## A target formation energy among crystals that contain tin

Which of 11 crystals that contain tin has a formation energy of -0.3648 eV/atom, within 0.0700 eV/atom? We calculate the formation energy for one candidate at a time with HSE06 in VASP. We already know the mean atomic mass of each candidate, collected in the table below.

<table>
<tr><th>candidate</th><th>mean atomic mass (u)</th></tr>
<tr><td>SnPb4TeSe4 (R3m)</td><td>139.10</td></tr>
<tr><td>Cu2HgSnSe4 (I-4)</td><td>95.28</td></tr>
<tr><td>Cs2Sn2O3 (R-3m)</td><td>78.75</td></tr>
<tr><td>Ag2HgSnTe3S (Cc)</td><td>118.74</td></tr>
<tr><td>Zn4SiSn3P8 (C2)</td><td>55.85</td></tr>
<tr><td>SnSiO4 (P321)</td><td>35.13</td></tr>
<tr><td>SiSn6O8 (F-43m)</td><td>57.89</td></tr>
<tr><td>SrSnO3 (I4/mcm)</td><td>50.87</td></tr>
<tr><td>ZnCuAgSnSe4 (P1)</td><td>83.92</td></tr>
<tr><td>CdCu2SnSe4 (I-4)</td><td>84.26</td></tr>
<tr><td>Na2MgSnSe3S (Cm)</td><td>57.25</td></tr>
</table>

Among crystals that contain tin, earlier results indicate that the mean atomic mass and the formation energy tend to rise together. This is used to guide the choice.

Starting with SnSiO4, the calculation gives -2.1435 eV/atom. That is too low, so we turn to a crystal with a higher mean atomic mass: Ag2HgSnTe3S, whose mean atomic mass is 118.74 u. It gives -0.2456 eV/atom. Since the result is above the target, the next candidate should have a lower mean atomic mass. We pick Cu2HgSnSe4 (95.28 u), which gives -0.3895 eV/atom. It therefore matches the target of -0.3648 eV/atom, and the search is complete.